**Matching a required formation energy within a set of crystals of space group I-4m2**

Which of 9 crystals of space group I-4m2 has a formation energy of -0.3012 eV/atom, within 0.0200 eV/atom? The formation energy is calculated with r2SCAN in the unnamed plane-wave code, one candidate at a time. Table of mean nearest-neighbour distances for the candidates, taken from earlier calculations:

```
candidate    mean nearest-neighbour distance (Å)
In2AgBiSe2                                  2.70
NbAl2Ir                                     2.73
GaIn4Bi3As2                                 2.75
InCuAg2                                     2.86
InAu2Pd                                     2.90
GaIn2Sb2P                                   2.63
In2CuBiSe2                                  2.60
In2AuBiSe2                                  2.69
AlGa4N5                                     1.93
```

Within crystals of space group I-4m2, earlier results suggest that a larger mean nearest-neighbour distance mostly means a higher formation energy. Candidates picked with that in mind.

The first crystal calculated is NbAl2Ir, giving -0.5287 eV/atom.

Since the last result is too low, tried InAu2Pd (a larger mean nearest-neighbour distance, 2.90 Å) and got -0.3037 eV/atom.

This crystal meets the target of -0.3012 eV/atom. Search ended after two runs.